### A crystal with the wanted elastic constant C11, picked from crystals that contain phosphorus

We want a crystal with an elastic constant C11 of 313.60 GPa, within 9.00 GPa, from a list of 15 crystals that contain phosphorus. Method: PBEsol, program: unnamed code, one candidate per run.

From earlier calculations we already know the formation energy for every candidate. Here they are:

| candidate | structure | formation energy (eV/atom) |
|---|---|---|
| InBAsP | R3m | 0.133 |
| In4SbAsP2 | I-42m | −0.144 |
| AlIn4As3P2 | I-4m2 | −0.240 |
| Al6As5P | P3m1 | −0.451 |
| In4AsP3 | P3m1 | −0.195 |
| Al3In2As2P3 | R3m | −0.365 |
| Ga4SbAs2P | R3m | −0.247 |
| NaSnP | P4/nmm | −0.081 |
| Al7As6P | R3m | −0.454 |
| Al4SbAsP2 | I-42m | −0.390 |
| Ga4In3P7 | R3m | −0.288 |
| Zn2GaPN4 | I-4 | −0.540 |
| TaVMoP3 | P-6 | −0.897 |
| Cs2AuPBr6 | P4/mmm | −1.006 |
| GaNi7P2 | I4/mmm | −0.509 |

For crystals that contain phosphorus, past results show formation energy and elastic constant C11 mostly moving in opposite directions: a higher formation energy, a lower elastic constant C11. That steers the search.

Zn2GaPN4 goes first and gives 287.00 GPa. That falls short. Trying a lower formation energy with TaVMoP3 (−0.897 eV/atom) gives 314.09 GPa. That matches 313.60 GPa within the tolerance, so this is our crystal.